To find which of 14 crystals of space group Imm2 that contain sulfur reaches a formation energy of -0.4668 eV/atom within 0.0300 eV/atom, the candidates are calculated in turn with PET-OMAD-S in UPET 0.3.1.

Before the search begins, the volume per atom of each candidate is taken from earlier calculations and listed in the table that follows.

```
candidate      volume per atom (Å³)
ZnCd4Se2S3                     24.7
Hg3SeS2                        26.4
ZnCd4Se3S2                     25.4
Cd2HgSeS2                      26.0
Mg3Se2S                        24.9
Cd3SeS2                        25.8
Sc2GeTe2S2                     24.0
MgCd2S3                        24.0
GaSbTeS2                       29.5
Zn3SeS2                        20.2
Mg4Cd4Te3SeS4                  27.5
Zn7Se6S                        21.9
Zn5TeSe2S2                     22.1
Zn2CdSeS2                      21.9
```

In earlier results for crystals of space group Imm2 that contain sulfur, the formation energy mostly rises with the volume per atom, so that a larger volume per atom goes with a higher formation energy. The candidates are chosen accordingly.

1. The first crystal to be calculated is Hg3SeS2, and the result is -0.1902 eV/atom.
2. The last result exceeds the target, so Sc2GeTe2S2 is calculated next, with a smaller volume per atom of 24.0 Å³. It gives -1.0483 eV/atom.
3. The last two results, joined by a straight line, meet the target at a volume per atom of about 25.6 Å³. Of the remaining crystals, Cd3SeS2 (25.8 Å³) is closest. It gives -0.6078 eV/atom.
4. By a straight line through the two latest results, the target lies near a volume per atom of 26.4 Å³. So next is Cd2HgSeS2, at 26.0 Å³: -0.4687 eV/atom.

The search is complete after four runs, because this crystal matches the target within the tolerance.